**Searching over the biaxial strain in the (100) plane for a wanted volume per atom of BaTiO3 (P4mm)**

Here we search for the biaxial strain in the (100) plane that gives BaTiO3 (P4mm) a volume per atom of 13.006 Å³, to within 0.020 Å³. The calculations are done with CHGNet 0.3.0+D3(BJ), using the chgnet package. The settings available to us are limited to -1.5, -0.75, 0, +0.75 and +1.5 %, so the search has to stay within these values.

The first run, at 0 %, gives 13.109 Å³. Let us use what we know from physics. The current value is too high, and stretching a crystal usually gives it more volume. That points us toward -1.5 %, and the calculation gives 12.879 Å³.

A linear estimate from the last two runs puts the target at about -0.67 %. The nearest setting we can use is -0.75 %, which gives 12.993 Å³. This meets the target: at -0.75 %, the value is 12.993 Å³, close enough to 13.006 Å³. That took three runs.

The following table gathers the runs we have just walked through, from first to last.

| strain (%) | volume per atom (Å³) |
|---|---|
| 0 | 13.109 |
| -1.5 | 12.879 |
| -0.75 | 12.993 |